Which strain along [100] under uniaxial stress brings the transverse strain of BaTiO3 (P4mm) to -0.39 %, within 0.09 %? Calculations with SevenNet-l3i5, carried out in SevenNet, settle this. The settings open to calculation are -2, -1, +1 and +2 %.

We begin at +2 %. The result is -0.79 %. The current value is too low. Since a crystal that is stretched in one direction usually shrinks across it, the setting should move accordingly. The next run uses +1 %. Its value is -0.41 %. The result falls within the tolerance around the target. The search is complete after two runs.